The goal is a crystal with a band gap of 3.97 eV, within 0.09 eV, from a pool of 14 crystals that contain oxygen. Calculations with mBJ, run in VASP 6.6.1, check the candidates one by one. The atomic positions and cell shapes were taken from r2SCAN relaxations done beforehand.

The mean atomic masses of all candidates are known from the start:

```
candidate   structure  mean atomic mass (u)
Ca2ZrTiO6      P4/mmm                    32
Si2GeSnO8          Pm                    31
MgTiO3           Pnma                    24
LuBiO4           C2/c                    75
Sc2AsPO8        I-4m2                    27
Sr3HfSn2O9     P4/mmm                    55
Ba2TiPbO6        Pmm2                    63
LuHfNO2          Pmma                    80
AlGa2InO6          Cm                    38
NaLaTi2O6       I-42m                    35
YNbPb2O6       P4/mmm                    69
Sr3WO6          Fm-3m                    54
YBiO4            C2/c                    60
ZrHf2Pb3O9       Cmmm                    81
```

Within crystals that contain oxygen, earlier results link a higher mean atomic mass to a smaller band gap in most cases. That link steers the choice. The search starts with ZrHf2Pb3O9, whose band gap turns out to be 3.51 eV. The result is too low. Aiming higher, we pick a candidate with a lower mean atomic mass, namely LuBiO4 with 75 u, and obtain 1.79 eV. Here the rule of thumb fails: LuBiO4 takes the result away from the target. Clearly the mean atomic mass is not the whole story, and the search goes on. Since the result is too low, the search turns to AlGa2InO6, whose mean atomic mass is lower at 38 u. Its result is 4.03 eV. The value lies within the tolerance, which makes this crystal the answer to the search.